We sought the pressure at which the lattice parameter c of La2MnAlO6 (P4/mmm) reaches 7.8674 Å, within 0.0070 Å, using CHGNet 0.3.0 calculations in the chgnet package. Within this study, runs can be made at 0, 4, 8 and 12 GPa and at no other setting.

Our initial setting of 12 GPa gives 7.7194 Å. At this stage the result was too low. It is known that pressure usually shortens the lattice parameters, so 4 GPa was chosen next, giving 7.8092 Å. The linear estimate from the last two runs is about -1.2 GPa. Choosing the nearest setting, 0 GPa, gives 7.8632 Å. Since this result is within the tolerance, no further runs were needed. In total, the search took three runs.